The question for Nb2Co3Ru3 (P-4m2) is at which strain along [100] under uniaxial stress its transverse strain reaches -0.19 %, within 0.04 %. We answer it with PBEsol calculations in VASP. The settings available for runs are -1, -0.5, +0.5 and +1 %, and only those.

Our first run is at +1 %. It comes out at -0.37 %.

So far the result is too low. We know that a crystal that is stretched in one direction usually shrinks across it, so that points to +0.5 % as the next setting. It gives -0.19 %.

That is inside the tolerance, so the search stops here after two runs.